**Matching a required band gap within crystals that contain indium**

This search targets a band gap of 2.25 eV, within 0.09 eV, among 10 crystals that contain indium. Each candidate is calculated separately with PBE in FLEUR.

Known values of mean atomic mass for the candidates are as follows.

| candidate | mean atomic mass (u) |
|---|---|
| La2InNi2 (P4/mbm) | 102.0 |
| Al2GaInAs2P2 (R3m) | 56.3 |
| GaInSbAs (Pmm2) | 95.3 |
| AlIn2Bi3 (P3m1) | 147.3 |
| Y4Sc2AlInN8 (Pm) | 43.7 |
| In2CuAu3SnBi2 (P3m1) | 157.9 |
| ScAl2InN4 (P-42m) | 33.7 |
| Rb2InAgCl6 (Fm-3m) | 60.6 |
| InAsN2 (P-4m2) | 54.4 |
| Sc2GaInO6 (R3) | 37.0 |

Guided by earlier results for crystals that contain indium, in which the band gap is mostly smaller where the mean atomic mass is higher, the search proceeds accordingly. We start with InAsN2, which gives 0.00 eV. To raise the result, the search moves to a lower mean atomic mass with ScAl2InN4 (33.7 u), which gives 2.23 eV. This crystal meets the target of 2.25 eV within the tolerance, so the search stops here.